Picking one of the sheets that contain indium by its in-plane Young's modulus

The search covers 12 sheets that contain indium, looking for an in-plane Young's modulus of 51.7 N/m within 0.8 N/m. I calculated the in-plane Young's modulus for one candidate at a time, with PBE in the unnamed code.

We already have the mean nearest-neighbour distance of each candidate from previous calculations. They are:

| candidate | mean nearest-neighbour distance (Å) |
|---|---|
| GaInS2 | 2.46 |
| In2Sb2Te5S | 2.84 |
| In2TeSe | 2.78 |
| InSbTe2Se | 2.88 |
| GaInSe2 | 2.59 |
| In4Te3Se2S | 2.70 |
| In2Te3 | 2.96 |
| Ga3InTe2SeS | 2.53 |
| GaInTe3 | 2.75 |
| GaInSe3 | 2.52 |
| Al3Ga2InTe6 | 2.63 |
| GaInTe2 | 2.72 |

For sheets that contain indium, earlier results suggest a trend: the mean nearest-neighbour distance and the in-plane Young's modulus tend to move in opposite directions, so those with a larger mean nearest-neighbour distance mostly have a lower in-plane Young's modulus. This guides which one to pick.

1. I started with In2TeSe, which gives 41.5 N/m.
2. Too low, so the next choice is a crystal whose mean nearest-neighbour distance is smaller. That is GaInSe2, at 2.59 Å, and it comes out at 53.5 N/m.
3. A linear estimate from the last two runs gives a mean nearest-neighbour distance of roughly 2.62 Å. The nearest crystal still available is Al3Ga2InTe6 (2.63 Å), with a result of 51.6 N/m.

This crystal is the answer, since its result is within the tolerance of the target.